**The effective hole mass across crystals that contain indium and the search for a target value**

The target is an effective hole mass of 0.39 mₑ, within 0.01 mₑ, among 11 crystals that contain indium. We evaluate the candidates singly with LDA in GPAW 26.7.0. Before these calculations, we relax the crystal structures with PBE+D3(BJ).

The table below lists the band gap of every candidate from earlier calculations.

\begin{tabular}{lrr}
\hline
candidate & structure & band gap (eV) \\
\hline
GaInS2 & R3m & 0.72 \\
AlGaIn4Se3S3 & Cm & 1.21 \\
GaInS2 & P3m1 & 0.71 \\
Ga3InSe3S & P3m1 & 0.48 \\
In2SbI & P6\_3mc & 0.41 \\
In2SeS & P-1 & 0.57 \\
Ga2In4Se3S3 & Cm & 1.00 \\
In2SeS & P-3m1 & 0.37 \\
AlGa2InSe4 & P3m1 & 0.67 \\
Al2GaIn3Se6 & Cm & 0.92 \\
AlGa2In3Se6 & Cm & 0.82 \\
\hline
\end{tabular}

The search draws on earlier results for crystals that contain indium, in which the effective hole mass is mostly larger where the band gap is larger. For GaInS2 (R3m), the first candidate, we obtain an effective hole mass of 0.25 mₑ. The value falls short, so we move to AlGaIn4Se3S3, with a larger band gap of 1.21 eV. It returns 0.39 mₑ. That matches the target of 0.39 mₑ, and the search stops after two runs.